# Electron affinity of NaCl (rock salt) as a function of thickness of a film with (110) faces

For NaCl (rock salt), we searched for the thickness of a film with (110) faces at which the electron affinity equals 1.984 eV to within 0.008 eV, using PBE as implemented in GPAW 26.7.0. The geometries entering these calculations come from a prior relaxation with PBEsol. The setting can take only the values 4, 9.9, 15.8 and 21.8 Å, and no other values were available for the calculations.

At 15.8 Å, the first calculation yields 1.845 eV.

Because the value is too low and one run gives no direction, we made a second run at 4 Å. This yields 1.986 eV. This value is close enough to the target of 1.984 eV, and no further runs are needed.